Which of 10 crystals of space group P3m1 has an effective hole mass of 0.629 mₑ, within 0.020 mₑ? The effective hole mass is calculated with PBEsol in GPAW 26.7.0, one candidate at a time. Below are the candidates with their band gap, taken from earlier calculations.

| candidate | band gap (eV) |
|---|---|
| CaZn2SeS2 | 1.6 |
| Zn2CdHgTe4 | 0.3 |
| Sc5Al3N8 | 1.3 |
| Y2CdSe4 | 0.4 |
| Zn2CdSeS2 | 0.6 |
| MgZnCd2O4 | 0.3 |
| CaZnSe2 | 1.3 |
| BaInAs | 0.4 |
| Pb4TeSe2S | 0.9 |
| Cu2AuI3 | 0.5 |

We rely on a trend seen in crystals of space group P3m1. There, the effective hole mass is mostly larger when the band gap is larger. The trend applies only to crystals of space group P3m1. For the first candidate, Zn2CdSeS2, the effective hole mass is 0.297 mₑ. This is too low. The next candidate should have a larger band gap. Pb4TeSe2S, at 0.9 eV, gives 0.620 mₑ. Its result lies within the tolerance of the target value, 0.629 mₑ. This crystal is the one sought.